We are given 13 crystals that contain tin. We look for one whose Debye temperature equals 648 K to within 10 K. Each candidate is calculated separately with SevenNet-l3i5 in SevenNet. Before starting, we collect the mean nearest-neighbour distance of each candidate. These results come from earlier calculations and appear in the table below.

| candidate | structure | mean nearest-neighbour distance (Å) |
|---|---|---|
| ThNiSn | half-Heusler | 2.8451 |
| Si11Sn | P3m1 | 2.3934 |
| SiGeSn2O8 | Pmmm | 1.8991 |
| Si3Sn7 | R3m | 2.6695 |
| SrCaSn2Se6 | Fm-3m | 2.8579 |
| Ti2SnPb3O9 | Pmm2 | 2.0265 |
| GeSnS2 | P4/mmm | 2.8315 |
| SnTe | rock salt | 3.2063 |
| Si2Sn3C | I-4m2 | 2.4398 |
| Sn4Se5S3 | Cm | 2.6678 |
| CdSnN2 | P3m1 | 2.1197 |
| Lu2Sn2O7 | C2/m | 2.0090 |
| CuAg2PtSn2 | Immm | 2.7684 |

Earlier results give us a guide for crystals that contain tin. In them, the mean nearest-neighbour distance and the Debye temperature mostly move in opposite directions. So a larger mean nearest-neighbour distance points to a lower Debye temperature.

The first candidate is Si11Sn. Its Debye temperature comes out as 463 K. The result falls short of the target. The next candidate should have a smaller mean nearest-neighbour distance. We take SiGeSn2O8, whose mean nearest-neighbour distance is 1.8991 Å, and obtain 646 K. That is close enough to 648 K. This crystal is our answer.